**A target ionisation energy among sheets that contain silicon**

Which of 9 sheets that contain silicon has an ionisation energy of 7.19 eV, within 0.07 eV? We calculate the ionisation energy for one candidate at a time with PBE+D3(BJ) in GPAW. Earlier calculations give the mean nearest-neighbour distance of each candidate:

```
candidate           form  mean nearest-neighbour distance (Å)
CrSiTe3         2 layers                                2.520
SiGe5P6     single layer                                2.334
SiSn3S8     single layer                                2.443
SiGe2P3     single layer                                2.316
SiP2            2 layers                                2.259
SiGeP2      single layer                                2.303
Nb4SiTe4    single layer                                2.680
Cr2SiGeTe6      2 layers                                2.554
Si2CO2      single layer                                1.726
```

Earlier results for sheets that contain silicon link the two properties: a larger mean nearest-neighbour distance usually means a lower ionisation energy. We use this to choose.

We start with Cr2SiGeTe6, which gives 4.90 eV. The result falls short of the target, so a smaller mean nearest-neighbour distance is needed. SiP2 has 2.259 Å and gives 5.21 eV. Since the value is too low, the next candidate has a smaller mean nearest-neighbour distance. That is Si2CO2, with 1.726 Å. Its result is 7.20 eV. So this crystal is the one. The search took three runs.